The question here is at which share of C replaced by Si the density of C (diamond) reaches 3.39 g/cm³, within 0.06 g/cm³. It is answered with PBEsol calculations in GPAW. For this question the available runs cover 0, 12.5, 50, 87.5 and 100 % only.

A first calculation at 87.5 % returns 2.51 g/cm³. That falls short of the target, but one run alone does not reveal the direction to take. A second run at 100 % yields 2.32 g/cm³. Taking a straight line through the previous two runs, the target falls at about 30 %, and the closest setting that can be used, 12.5 %, produces 3.42 g/cm³. The result lies within the allowed deviation from the target, so the search ends after three runs.